Which of 8 films that contain antimony has an ionisation energy of 5.186 eV, within 0.040 eV? To answer this, candidates are calculated one after another with optB88-vdW in CP2K. Before these calculations, the structures were relaxed with a different method, PBEsol. The band gap of each candidate is known from earlier calculations and is listed in the table below.

```
candidate,crystal structure,film,band gap (eV)
SrHfBiSb(11-20),R3m,4.3 Å,0.820
Al2SbAs(11-20),R3m,10.5 Å,0.608
GaBSb2(11-20),P3m1,7.9 Å,0.465
Ge2Sb2Te5(010),Cm,6.0 Å,0.547
In5SbP4(100),I-4m2,8.5 Å,0.686
AlInSbAs(11-20),R3m,4.3 Å,1.567
LuNiSb(110),half-Heusler,4.4 Å,0.145
Ga3SbAs2(11-20),P3m1,4.1 Å,1.242
```

The next candidate was chosen using a trend from earlier results for films that contain antimony: a larger band gap mostly goes with a higher ionisation energy.

The first calculation, for SrHfBiSb(11-20), gives 4.330 eV. This is too low, so a crystal with a larger band gap is next: AlInSbAs(11-20), whose band gap is 1.567 eV. It gives 5.325 eV. This is too high, so a crystal with a smaller band gap is next: Ga3SbAs2(11-20), whose band gap is 1.242 eV. It gives 5.148 eV. This crystal meets the target within the tolerance, which ended the search after three runs.